This example shows how to search 12 crystals that contain nitrogen for a mean nearest-neighbour distance of 2.2103 Å, to within 0.0200 Å, by calculating the mean nearest-neighbour distance of one candidate at a time with PBE in GPAW.

The following table gives the mean atomic mass of each candidate. These values are already known.

| candidate | structure | mean atomic mass (u) |
|---|---|---|
| Ti2CN | R-3m | 30.4 |
| InN | WC type | 64.4 |
| B2PN | Cm | 16.7 |
| AlGa3P3N | R3m | 42.9 |
| HfMoCN | R3m | 75.1 |
| GaInN2 | P-4m2 | 53.1 |
| Hf5NbN6 | C2/m | 89.1 |
| ScN | NiAs type | 29.5 |
| B2AsN | R3m | 27.6 |
| Sn3N4 | Fd-3m | 58.9 |
| ZnCo3N | Pm-3m | 51.2 |
| CdSiN2 | P3m1 | 42.1 |

We can use earlier results for crystals that contain nitrogen here: those with a higher mean atomic mass mostly have a larger mean nearest-neighbour distance, so this guides the choice.

We begin with Hf5NbN6, which gives a mean nearest-neighbour distance of 2.2398 Å. That is too high, so we pick a crystal with a lower mean atomic mass: HfMoCN, whose mean atomic mass is 75.1 u. It gives 2.2037 Å. This is within the tolerance, so this crystal is the one we were looking for.